## A screen of crystals that contain bismuth for a chosen minimum direct gap

We screened 12 crystals that contain bismuth for a minimum direct gap of 1.079 eV, within 0.090 eV, by calculating one candidate at a time with r2SCAN+D3(BJ) in GPAW. The crystal structures had been relaxed with PBE+D3(BJ) before these calculations.

The mean atomic mass, already known for every candidate, is listed in the following table.

```json
[
  {"candidate": "Bi3SbTe6 (Pm)", "mean atomic mass (u)": 151.43},
  {"candidate": "BiI3 (R-3)", "mean atomic mass (u)": 147.42},
  {"candidate": "Bi2Se2O (P4/nmm)", "mean atomic mass (u)": 118.38},
  {"candidate": "BiPF10 (P-1)", "mean atomic mass (u)": 35.83},
  {"candidate": "InBiTeSe2 (R3m)", "mean atomic mass (u)": 121.87},
  {"candidate": "LiBiI4 (C2/m)", "mean atomic mass (u)": 120.59},
  {"candidate": "Bi2S2O (P4/nmm)", "mean atomic mass (u)": 99.62},
  {"candidate": "Bi2TeSe2 (R-3m)", "mean atomic mass (u)": 140.70},
  {"candidate": "LiBiNF (R3m)", "mean atomic mass (u)": 62.23},
  {"candidate": "LiBiBr4 (C2/m)", "mean atomic mass (u)": 89.26},
  {"candidate": "Bi2Te2O (P4/nmm)", "mean atomic mass (u)": 137.83},
  {"candidate": "Bi2Te3 (R-3m)", "mean atomic mass (u)": 160.15}
]
```

Candidates were chosen according to earlier findings for crystals that contain bismuth, in which a higher mean atomic mass mostly accompanied a smaller minimum direct gap. The search started with BiPF10 and obtained 2.551 eV. As the result was too high, Bi2S2O followed, with a higher mean atomic mass of 99.62 u. It gave 1.054 eV. The result met the target of 1.079 eV within the tolerance, and this crystal was taken as the one sought.